Exercise: choosing among crystals of space group Imm2 by formation energy

Among 12 crystals of space group Imm2, we seek a formation energy of −0.98 eV/atom, within 0.10 eV/atom. Each trial is one SevenNet-0 calculation in SevenNet. From earlier calculations, the candidates have the following values of volume per atom.

\begin{tabular}{lr}
\hline
candidate & volume per atom (Å³) \\
\hline
SrCaTi2O6 & 11.93 \\
ZrHfW2Mo2 & 18.50 \\
ScTaNb2Mn2 & 16.67 \\
TaNbP2 & 16.07 \\
BaTiAl2O6 & 10.99 \\
ZrNbCrN3 & 10.90 \\
GaIn4Sb4As & 33.74 \\
Si2GeSnO8 & 9.56 \\
TaNb5As2P4 & 16.81 \\
Mg2Zn2CdO5 & 13.18 \\
Nb3AsP2 & 16.89 \\
VNiPt & 13.05 \\
\hline
\end{tabular}

For crystals of space group Imm2, earlier results show that those with a larger volume per atom mostly have a higher formation energy, so the choice follows volume per atom. The search begins with Nb3AsP2, giving −0.84 eV/atom. This is too high, so a crystal with a smaller volume per atom comes next: TaNbP2, with a volume per atom of 16.07 Å³. It gives −0.93 eV/atom. So TaNbP2 is the crystal sought: −0.93 eV/atom, found after two runs.